Task: find the thickness of a film with (110) faces at which the density of states near the Fermi level of TiOs (CsCl type) reaches 0.846 states/eV per atom, within 0.010 states/eV per atom. Calculations with PBEsol in Quantum ESPRESSO answer this. Only the following settings are available for runs: 6.5, 8.7, 10.8 and 13 Å.

A first calculation at 8.7 Å yields 0.702 states/eV per atom. Below target, direction unknown. Next run at 13 Å: 0.604 states/eV per atom. Reversing direction to 6.5 Å gives 0.845 states/eV per atom. The target is met within the tolerance, which ends the search.